# Which pressure gives TaC (rock salt) the mean nearest-neighbour distance we want

The target is a mean nearest-neighbour distance of 2.2161 Å for TaC (rock salt), within 0.0010 Å. I varied the pressure and calculated each setting with PBEsol in VASP. At the moment the only settings I can compute are 0, 2.5, 5, 7.5 and 10 GPa.

I started at 5 GPa. That gives 2.2113 Å. Right now the value is too low. Since pressure usually brings the atoms closer together, I moved to 2.5 GPa. The value there is 2.2165 Å. This is close enough to 2.2161 Å. The search ends after two runs.